Which share of As replaced by Sb gives Al4As3P (Pmm2) a volume per atom of 23.638 Å³, within 0.200 Å³, is determined here by calculations with r2SCAN in VASP. Runs could be performed at 0, 33.3, 66.7 and 100 % and at no other settings.

To begin with, a run at 100 % gives 26.992 Å³.

With the first run placed at the extreme end of the range and its result too high, the search could only move in one direction. 33.3 % was therefore tried next, giving 23.739 Å³. The result falls within the tolerance, which concluded the search.